The aim here is to find the pressure at which the lattice parameter c of AlGa2InSb4 (Cm) comes to 7.3599 Å, within 0.0100 Å. Each step is a PBEsol calculation run in Quantum ESPRESSO. Calculations are available only at 0, 1.5, 3, 4.5 and 6 GPa, so the answer has to be one of these settings.

Starting at 4.5 GPa, we find 7.4124 Å.

The value so far is too high. Since pressure usually shortens the lattice parameters, the next setting to try is 6 GPa, which gives 7.3599 Å. This lies within the tolerance, so 7.3599 Å counts as reached after two runs in total.